# Finding the biaxial strain in the (001) plane at which Y2CdS4 (spinel) reaches a target in-plane stress

At what biaxial strain in the (001) plane does Y2CdS4 (spinel) reach an in-plane stress of 2.3 GPa, within 0.2 GPa? Calculations with r2SCAN in the unnamed plane-wave code can answer that, as follows. Only the following settings can be run: -3, -1.5, +1.5 and +3 %.

I started at -1.5 %, which gives -1.2 GPa.

Here it helps to recall that more stretching needs more tensile stress. The value is currently too low, so the next run uses +3 % and gives 2.2 GPa. This result is close enough to 2.3 GPa, and the search ends after two runs.